A target electron affinity among films with (11-20) faces

Among 12 films with (11-20) faces, we look for one with an electron affinity of 4.43 eV within 0.08 eV, calculating the electron affinity with PBEsol+D3(BJ) in VASP 6.6.1 for one candidate at a time. The crystal structures come from an earlier relaxation with PBEsol.

Earlier calculations give the band gap of each candidate, as the following table lists.

```
candidate          crystal structure    film  band gap (eV)
ZnS(11-20)                       R3m   7.6 Å            2.6
Zn2TeS(11-20)                   P3m1   6.1 Å            2.1
AlGaInP3(11-20)                 P3m1   4.0 Å            1.9
HgCdTe2(11-20)                  P3m1   9.2 Å            1.2
SiGe2Pb(11-20)                   R3m   4.2 Å            0.3
Na2Li2TeSe(11-20)                R3m   7.1 Å            2.2
Al3InSb3As(11-20)                R3m   8.7 Å            0.5
AlBN2(11-20)                    P3m1  10.0 Å            2.6
AgBiS2(11-20)                   R-3m   4.1 Å            2.2
K4TeSe(11-20)                   R-3m  11.1 Å            1.8
Cd2AsBr(11-20)                  P3m1   4.4 Å            1.9
ZnSiN2(11-20)                   P3m1   4.6 Å            1.1
```

Among films with (11-20) faces, a larger band gap mostly goes with a smaller electron affinity, according to earlier results. The search uses this to pick the next candidate. For the first candidate, AlBN2(11-20), the calculation yields 2.46 eV. We continue with Al3InSb3As(11-20), whose band gap is smaller at 0.5 eV, because the last result is too low. This yields 4.20 eV. The value falls short of the target, so we move to SiGe2Pb(11-20), whose band gap of 0.3 eV is smaller. It gives 4.42 eV. This crystal meets the target of 4.43 eV, and the search stops.